Among 10 crystals of space group Im-3m that contain copper, one is sought whose formation energy is -0.2589 eV/atom, within 0.0200 eV/atom. Each candidate is calculated in turn, using PBEsol in VASP. For each candidate, the mean nearest-neighbour distance is already known from earlier calculations. The following table gives these values.

\begin{tabular}{lr}
\hline
candidate & mean nearest-neighbour distance (Å) \\
\hline
Cu3Ru5 & 2.5585 \\
Y4In3Cu & 3.1669 \\
Y4InCu3 & 3.0487 \\
ZrCu4Pd3 & 2.6158 \\
Ca3Cu8 & 2.5830 \\
Sc4Cu3Ag & 2.8248 \\
Ga4Cu & 2.4318 \\
Y4CuIr3 & 2.9371 \\
Ti3AlCu4 & 2.6136 \\
Zr3Cu4Pd & 2.7378 \\
\hline
\end{tabular}

Earlier results for crystals of space group Im-3m that contain copper show that those with a larger mean nearest-neighbour distance mostly have a lower formation energy. This guides the choice. The search begins with Cu3Ru5, which gives 0.5294 eV/atom. This is too high. So the next candidate should have a larger mean nearest-neighbour distance. It is Y4In3Cu, with a mean nearest-neighbour distance of 3.1669 Å. It gives -0.4339 eV/atom. By a linear estimate, the target needs a mean nearest-neighbour distance of about 3.0564 Å. Among the remaining crystals, Y4InCu3 is closest (3.0487 Å). It gives -0.2503 eV/atom. This is the crystal that was looked for. The search ends here.